**Search for the biaxial strain in the (001) plane that gives Si3Ge3N8 (Pm) a target mean nearest-neighbour distance**

At which biaxial strain in the (001) plane does Si3Ge3N8 (Pm) have a mean nearest-neighbour distance of 1.7730 Å? A deviation of up to 0.0008 Å is accepted. The search uses PBEsol calculations run in VASP. Only the settings 0, +0.75, +1.5 and +2.25 % are available for runs.

The first setting is 0 %. It yields 1.7626 Å. The current value is too low. It is known that stretching a crystal usually moves its atoms apart. The next setting is chosen on that basis. The run uses +0.75 %. It gives 1.7670 Å. The last two results define a straight line. It meets the target near +1.77 %. The next run is at +1.5 %, the nearest available setting, and gives 1.7709 Å. By a straight line through the last two points, the target lies near +1.90 %. +2.25 % is the nearest setting available. It yields 1.7748 Å. The search ends without a match. The target, 1.7730 Å, falls between the results for +1.5 % and +2.25 %. These two settings are adjacent. Neither lies within the tolerance. The best result is 1.7748 Å, obtained with +2.25 %. Interpolating linearly gives about +1.90 %.